Here the question is which of 11 elemental crystals reaches a Debye temperature of 423.31 K within 10.00 K, answered by calculating one candidate at a time with MEAM in LAMMPS.

The mean nearest-neighbour distance of each candidate, known from earlier calculations, is listed in the following table.

| candidate | structure | mean nearest-neighbour distance (Å) |
|---|---|---|
| Ir | hcp | 2.711 |
| Li | hcp | 3.108 |
| Si | diamond | 2.350 |
| Zr | hcp | 3.170 |
| Si | P6_3/mmc | 2.349 |
| Mg | R-3m | 3.193 |
| Pd | Fd-3m | 2.723 |
| Mg | fcc | 3.201 |
| Fe | bcc | 2.480 |
| Pd | P6_3/mmc | 2.745 |
| Co | bcc | 2.432 |

The choice of candidates was guided by earlier results for elemental crystals, in which those with a larger mean nearest-neighbour distance mostly show a lower Debye temperature.

1. First in line is Li, yielding 377.21 K.
2. Since the value is below the target, the next choice is Pd (P6_3/mmc), whose mean nearest-neighbour distance is smaller at 2.745 Å. The result is 284.59 K.
3. The result for Pd (P6_3/mmc) moved away from the target, contrary to the rule of thumb, so the mean nearest-neighbour distance is evidently not all that counts. Since the value is below the target, the next choice is Co, whose mean nearest-neighbour distance is smaller at 2.432 Å. The result is 447.97 K.
4. A straight line through the last two results puts the target at a mean nearest-neighbour distance of about 2.479 Å. Of the remaining candidates, Fe comes nearest (2.480 Å) and gives 484.20 K.
5. Against the expectation from the mean nearest-neighbour distance, Fe moves the result away from the target, showing that other factors matter as well. As the value is above the target, Ir is chosen next for its larger mean nearest-neighbour distance of 2.711 Å, and it gives 428.87 K.

Hence this crystal is the one being looked for, and no further candidates need to be examined.